## Screening crystals that contain barium for a target effective electron mass

Sought among 12 crystals that contain barium: an effective electron mass of 0.57 mₑ, within 0.02 mₑ. Candidates are calculated one at a time with LDA in SIESTA. From previous calculations, the candidates have the following band gaps:

| candidate | structure | band gap (eV) |
|---|---|---|
| BaSrPb2O6 | Imm2 | 0.416 |
| BaCaHf2O6 | Pmm2 | 3.496 |
| Ba2ZrTiO6 | Amm2 | 2.631 |
| BaSc2B2O7 | R32 | 4.219 |
| BaLiAs | P-6m2 | 0.563 |
| Ba3SrTe4 | Pm-3m | 1.758 |
| Ba3SrTa2O9 | P-3m1 | 3.311 |
| BaCaScTaO6 | F-43m | 3.027 |
| BaSrZr2O6 | Imm2 | 3.455 |
| Ba3SeO2 | I4/mmm | 1.699 |
| BaTaNO2 | P4mm | 0.612 |
| Ba3CaZr4O12 | P-42m | 3.399 |

Previous results for crystals that contain barium mostly pair a larger band gap with a larger effective electron mass, and candidates are chosen accordingly. BaLiAs first. Its effective electron mass comes out as 0.12 mₑ. Since the result falls short, the next pick has a larger band gap: BaSc2B2O7 at 4.219 eV, yielding 0.58 mₑ. Close enough to 0.57 mₑ, so this is the crystal sought.